Search for a specific effective electron mass among crystals that contain magnesium

To find an effective electron mass of 0.12 mₑ, within 0.02 mₑ, among 8 crystals that contain magnesium, I ran PBE+D4 calculations in VASP 6.6.1 for one candidate after another. The geometries used here come from an earlier relaxation with PBEsol. Earlier calculations provide the band gap for every candidate, as shown in the following table.

```
candidate    structure  band gap (eV)
Mg3ZnO4           P3m1          2.233
MgCd4Te2Se3        R3m          0.409
CaMgSiCO6           R3          4.186
CaMgSi2O6          R-3          5.328
MgAl4HgO8        F-43m          2.498
MgZnCd2O4           Pm          0.587
MgAlInO4           R3m          2.679
MgZnAl4O8        F-43m          4.507
```

For crystals that contain magnesium, previous results indicate that the band gap and the effective electron mass tend to rise together: where the band gap is larger, the effective electron mass is mostly larger as well. This informs the order of candidates. Starting with MgZnAl4O8, the result is 0.36 mₑ. That is too high, so the next candidate should have a smaller band gap: MgAl4HgO8, at 2.498 eV. It gave 0.30 mₑ. Since the result is above the target, I chose a crystal with a smaller band gap, namely MgZnCd2O4 (0.587 eV), which gave 0.15 mₑ. The value is too high. Moving to a smaller band gap, the next candidate was MgCd4Te2Se3, with 0.409 eV, and it gave 0.08 mₑ. I have to report that the search did not turn up the crystal. From the data collected so far, and following the selection rule, its band gap ought to lie between 0.409 eV and 0.587 eV. No candidate that has not yet been tried sits in that window. For reference, the closest result was 0.15 mₑ for MgZnCd2O4.